# Finding the biaxial strain in the (110) plane that gives FeNi9Pt2 (P4/mmm) a chosen mean nearest-neighbour distance

We want to know at which biaxial strain in the (110) plane the mean nearest-neighbour distance of FeNi9Pt2 (P4/mmm) reaches 2.5115 Å, within 0.0010 Å. We answer this with CHGNet 0.3.0 calculations in the chgnet package. Runs are available at 0, +1, +2 and +3 % and at no other settings.

Starting at 0 %, we get a result of 2.5183 Å.

With the first run at a limit of the range and its value too high, the remaining choices all lie on one side. The run at +1 % yields 2.5111 Å. That is within the tolerance, and the search stops here, after two runs in total.